10 single layers. Looking for an ionisation energy of 8.930 eV (within 0.100 eV). One calculation per candidate, HSEsol in VASP 6.6.1. Note on geometry. Relaxed earlier with PBEsol, a different method.

Below is the band gap for every candidate, taken from earlier calculations.

| candidate | band gap (eV) |
|---|---|
| PtSnSe2S2 | 1.531 |
| HfTeS | 0.802 |
| Sc2PbTe4 | 1.320 |
| BiBr3 | 3.790 |
| NbReMo2S8 | 2.220 |
| Sb4Se5S | 1.550 |
| Al2SeS | 2.765 |
| CrCl3 | 4.032 |
| GaCl3 | 5.462 |
| Si5C3 | 1.991 |

Earlier results on single layers: band gap and ionisation energy mostly rise together. A larger band gap usually means a higher ionisation energy. This guides which candidate to try.

First candidate: NbReMo2S8. Ionisation energy: 6.395 eV. This is below the target, so a crystal with a larger band gap is next: GaCl3, with 5.462 eV. It gives 8.930 eV. That matches the target of 8.930 eV. This is the crystal we looked for.